At which biaxial strain in the (100) plane does the minimum direct gap of Ba2TaBiO6 (C2/m) come to 2.368 eV, within 0.007 eV? Calculations with PBEsol in VASP 6.6.1 answer the question. For this question, the data set offers runs at -1.5, -1, -0.5 and 0 % and nowhere else.

A first run at 0 % returns 2.435 eV. A value that is too high at the outermost setting leaves only one direction open. The search therefore tries -1 % next and obtains 2.364 eV. The result is close enough to the target, and no further run is needed.